Using rev-vdW-DF2 in CP2K 2026.2, we calculate the longitudinal speed of sound of 12 crystals that contain indium one by one until we find a value within 0.10 km/s of 5.43 km/s. The table below lists the volume per atom of each candidate, taken from earlier calculations.

| candidate | volume per atom (Å³) |
|---|---|
| InIr3 (Cu3Au type) | 15.7 |
| In2BP3 (I-4m2) | 20.8 |
| InAs (zinc blende) | 29.6 |
| LaIn3 (Cu3Au type) | 27.3 |
| Ta3InC (Pm-3m) | 16.2 |
| InN (rock salt) | 13.1 |
| In3AsP2 (I-4m2) | 27.4 |
| GaInN2 (P-4m2) | 13.9 |
| InSe (rock salt) | 25.9 |
| Al2In2SbP3 (Amm2) | 25.7 |
| Sc3InC (Pm-3m) | 18.6 |
| InN (wurtzite) | 16.2 |

Earlier results for crystals that contain indium show that those with a larger volume per atom mostly have a lower longitudinal speed of sound. We use this to guide the choice of the next candidate. Run 1: GaInN2, giving 6.09 km/s. That is above the target, so the next candidate should have a larger volume per atom: Sc3InC, whose volume per atom is 18.6 Å³. It gives 6.77 km/s. The result for Sc3InC moved away from the target, against the rule of thumb, so volume per atom is not all that counts. The search continues. To bring the value down toward the target, we try a larger volume per atom. InSe, at 25.9 Å³, gives 3.45 km/s. According to a straight line through the two most recent results, the target corresponds to a volume per atom of about 21.5 Å³. The candidate closest to this value is In2BP3, with 20.8 Å³, and it produces 5.36 km/s. This is close enough to the target, and the search among the candidates ends here after four runs.